**Picking one of the crystals of four elements by its effective electron mass**

The question was which of 10 crystals of four elements had an effective electron mass of 0.081 mₑ, within 0.020 mₑ. We calculated the effective electron mass one candidate at a time, with LDA in CP2K 2026.2. Earlier work had computed the minimum direct gap for all candidates. The values follow.

<table>
<tr><th>candidate</th><th>minimum direct gap (eV)</th></tr>
<tr><td>MgGaInO4 (Imma)</td><td>2.13</td></tr>
<tr><td>MgZnHgS3 (P3m1)</td><td>0.73</td></tr>
<tr><td>MgAg2GeSe4 (I-4)</td><td>0.34</td></tr>
<tr><td>VInSi2O8 (I-4m2)</td><td>1.20</td></tr>
<tr><td>AlGa2InSb4 (Pm)</td><td>0.30</td></tr>
<tr><td>La2AlGaO6 (C2/m)</td><td>3.88</td></tr>
<tr><td>Y2ScInN4 (R-3m)</td><td>1.39</td></tr>
<tr><td>Ga6In2TeSe7 (P3m1)</td><td>0.36</td></tr>
<tr><td>Mg2Zn2CdTe5 (I-4m2)</td><td>1.36</td></tr>
<tr><td>ScZnGaO4 (R3m)</td><td>2.41</td></tr>
</table>

Earlier results for crystals of four elements showed a pattern. Those with a larger minimum direct gap mostly had a larger effective electron mass. This guided the choice. The first candidate was MgAg2GeSe4. Its effective electron mass came out as 0.058 mₑ. Too low. The next candidate needed a larger minimum direct gap. Ga6In2TeSe7 had 0.36 eV and gave 0.075 mₑ. That result lay within the tolerance. This was the crystal looked for, found after two runs.